### AlGaO3 (Cm) and biaxial strain in the (100) plane: a step-by-step search for a wanted band gap

Suppose we want the band gap of AlGaO3 (Cm) to be 3.20 eV, within 0.02 eV. At which biaxial strain in the (100) plane does this happen? We find out through calculations with PBE, run in Quantum ESPRESSO. Only -2, -1, 0, +1 and +2 % are available as settings for the runs, and any answer must be chosen from among them.

At 0 %, the starting point of the search, the result is 3.03 eV. The value is below the target. Since one run does not show the direction, we try +1 % next and get 2.94 eV.

A straight line through the last two runs reaches the target at about -1.9 %. The nearest setting available is -2 %, and it gives 3.20 eV. The result lies within the tolerance, which means the search is finished. Reaching 3.20 eV took three runs.

The following table sums up each run discussed so far, starting with the earliest.

| strain (%) | band gap (eV) |
|---|---|
| 0 | 3.03 |
| 1 | 2.94 |
| -2 | 3.20 |